# Finding the pressure that gives Ta3NbCN3 (Cm) a set lattice parameter c

The lattice parameter c of Ta3NbCN3 (Cm) depends on the pressure. We look for the setting that gives 5.50 Å, within 0.01 Å. Each run uses PBE in CP2K. We can run the calculation only at 0, 3, 6 and 12 GPa.

The first run, at 0 GPa, gives 5.53 Å.

Our current result is too high. Because pressure usually shortens the lattice parameters, we choose 3 GPa next. That run gives 5.50 Å. The result is within the tolerance, so no further run is needed.